Calculations with PBEsol, performed with the unnamed plane-wave code, are used to establish at which share of Sn replaced by Ge the lattice parameter c of Si3Sn (P3m1) comes to 6.5652 Å within 0.0100 Å. The settings open to calculation are restricted to 0, 33.3, 66.7 and 100 %.

The first run, at 66.7 %, gives 6.4655 Å. Because the value is too low and the direction of the required change is not yet known, a second calculation is performed at 0 %. The result is 6.6631 Å. A linear estimate from the last two runs places the target at about 33 %. The run is therefore made at 33.3 %, the nearest available setting, and yields 6.5606 Å. This value lies within the tolerance of the target, so the search is concluded after three runs.